The aim is a volume per atom of 20.28 Å³, within 0.40 Å³, among 11 crystals that contain silicon. Each candidate gets its own PET-MAD-S 1.6 calculation in UPET 0.3.1. Candidates and their known mean atomic mass:

```
candidate   structure  mean atomic mass (u)
Ti2NbVSi8        C222                 38.69
ZrTiVSi3         Amm2                 45.71
Si4GeC5         I-4m2                 24.50
CuSiP2          I-42d                 38.39
Au4SiPbP4        Amm2                114.71
TiVSiGe            Pm                 49.88
Os2Si3           Pbcn                 92.94
Si5Pb3           P3m1                 95.25
Si3Ge2C7           Cm                 26.13
Ti2NbSi2Ge       P2/m                 52.91
ZrTi2VSi8        Amm2                 38.55
```

Earlier results for crystals that contain silicon show that those with a higher mean atomic mass mostly have a larger volume per atom. This guides the choice among the candidates.

A first calculation on Si3Ge2C7 returns 11.45 Å³.

Too low. Next is Os2Si3, which has a higher mean atomic mass (92.94 u), giving 14.06 Å³.

The result lies below the target, so the search moves to a higher mean atomic mass. Au4SiPbP4, at 114.71 u, gives 20.35 Å³.

Close enough to 20.28 Å³. This crystal is the one, found after three runs.